### Matching a wanted surface energy within films with (10-10) faces

Among 14 films with (10-10) faces, we seek one whose surface energy equals 2.72 J/m² within 0.10 J/m², evaluating the candidates one after another with PBEsol in VASP. Earlier calculations provide the mean nearest-neighbour distance for every candidate, as summarised below.

```
candidate	crystal structure	film	mean nearest-neighbour distance (Å)
HfTi2N3(10-10)	P-3m1	7.9 Å	2.0178
CoRh(10-10)	NiAs type	9.0 Å	2.5057
Mg(10-10)	hcp	5.5 Å	3.0898
AgCl(10-10)	wurtzite	3.6 Å	2.4530
Al2CdPt(10-10)	P-3m1	10.7 Å	2.5177
MnCrTe2(10-10)	P-3m1	14.2 Å	2.7466
Ag(10-10)	hcp	7.4 Å	2.8110
Ti4Al2CN(10-10)	P-3m1	7.8 Å	2.2110
Zr2NbN3(10-10)	P-3m1	8.3 Å	2.1167
ScAl2GaO6(10-10)	P-3m1	10.9 Å	1.8756
Hf3CN2(10-10)	P6_322	9.4 Å	2.1748
Ta2NbC3(10-10)	P-3m1	5.4 Å	2.0395
AlSb(10-10)	wurtzite	7.5 Å	2.6318
La2CdPd4Pb(10-10)	P-3m1	4.0 Å	2.6849
```

Earlier results for films with (10-10) faces show that those with a larger mean nearest-neighbour distance mostly have a lower surface energy, and this guided the choice of candidates. The first candidate is Ta2NbC3(10-10), whose surface energy comes out as 3.64 J/m². Since the result lies above the target, we turn to a crystal with a larger mean nearest-neighbour distance, namely Ti4Al2CN(10-10) (2.2110 Å), which yields 2.77 J/m². The search thus ends with this crystal as the one that was sought.